Search over biaxial strain in the (0001) plane for a given density of Al2Ni (CdI2 type)

The aim is to find the biaxial strain in the (0001) plane at which the density of Al2Ni (CdI2 type) reaches 4.561 g/cm³, to within 0.007 g/cm³. This is answered with PBEsol calculations in SIESTA. Only the settings 0, +0.5, +1 and +1.5 % are available for these runs.

At 0 %, the starting point, the result is 4.612 g/cm³.

It is known that stretching a crystal usually lowers its density. With the present value too high, the search therefore moves to +0.5 %, which returns 4.574 g/cm³.

The change was in the right direction but too small. A run further along, at +1 %, gives 4.538 g/cm³.

The target of 4.561 g/cm³ falls between the results for +0.5 % and +1 %, two neighbouring settings, and outside the tolerance of both. The search therefore closes with no setting found. The nearest result is 4.574 g/cm³, from +0.5 %, and a straight-line estimate places the target at about +0.68 %.